The aim is to identify, among 11 crystals of three elements, one with a bulk modulus of 322.0 GPa within 10.0 GPa. The candidates are calculated one after the other with PBEsol in the unnamed plane-wave code.

For each candidate, the mean nearest-neighbour distance has already been calculated. The values are given below.

```
candidate	structure	mean nearest-neighbour distance (Å)
VWC	Pmn2_1	2.029
Zn2HgO3	R-3m	2.050
Cd4HgSe5	I-4	2.635
In7Sb6As	R3m	2.780
Ca2Ge3O8	C2/m	1.945
LuGaO3	P6_3cm	1.980
B6PN5	P31m	1.611
Ta2NbN3	P-6	2.073
ZnGeO3	R-3	1.903
Al3NiCu2	P4/mmm	2.512
Fe4Co3Ni	Im-3m	2.425
```

Among crystals of three elements, earlier results indicate that the bulk modulus is mostly lower where the mean nearest-neighbour distance is larger. The candidates are selected with this in mind.

As the first candidate, Ca2Ge3O8 is taken. Its bulk modulus comes out as 141.1 GPa. To raise the result, a crystal with a smaller mean nearest-neighbour distance is required, and B6PN5, with 1.611 Å, is selected. It gives 319.4 GPa. Since this value lies within the tolerance, the crystal is identified as the one that was sought, two runs having been made in all.